## Which of the crystals that contain cobalt has the wanted entropy at 298 K?

Exercise: which of 12 crystals that contain cobalt has an entropy at 298 K of 38.11 J/(K·mol of atoms), within 0.30 J/(K·mol of atoms)? The entropy at 298 K is calculated with PET-OMAD-S in UPET 0.3.1, one candidate at a time. We already know the volume per atom of every candidate from earlier calculations. The values are as follows.

| candidate | structure | volume per atom (Å³) |
|---|---|---|
| NaCoO2 | R-3m | 9.299 |
| CaCo2Ge2 | I4/mmm | 15.596 |
| SrCo2Si2 | I4/mmm | 15.871 |
| HfCo2Si2 | I4/mmm | 12.978 |
| CoRuSi2 | P4/mmm | 11.378 |
| CoAsS | P2_13 | 13.890 |
| Co3PtSi4 | R3 | 11.439 |
| YCo3B2 | P6/mmm | 10.510 |
| CoBi | NiAs type | 17.984 |
| CoW2B2 | Immm | 10.088 |
| ScHfCo4Si4 | Cmmm | 13.092 |
| CoSi | P2_13 | 10.537 |

For crystals that contain cobalt, earlier results link the two properties: a larger volume per atom mostly comes with a higher entropy at 298 K. This tells us which candidate to try.

The first candidate is CoAsS. Its entropy at 298 K comes out as 22.29 J/(K·mol of atoms). This is too low. So we pick a crystal with a larger volume per atom: CoBi, with 17.984 Å³. It gives 38.10 J/(K·mol of atoms). This crystal is the one we were looking for.